At what thickness of a film with (100) faces does MnFe5 (C2/m) reach a density of states near the Fermi level of 1.44 states/eV per atom, within 0.01 states/eV per atom? Calculations with PBEsol in VASP can answer that, as follows. Only the following settings can be run: 3.4, 6.8, 10.2 and 13.6 Å.

I started at 13.6 Å, which gives 1.15 states/eV per atom. At an end of the range, the first value was too low. There is nothing further out to try, so the search steps inward to 10.2 Å, where the value is 1.17 states/eV per atom. That moved in the right direction but not far enough. Going further, to 6.8 Å, gives 1.21 states/eV per atom. The direction was right, but the step was too short. At 3.4 Å the result is 1.44 states/eV per atom. That counts as a match for the target, and the search is finished after four runs.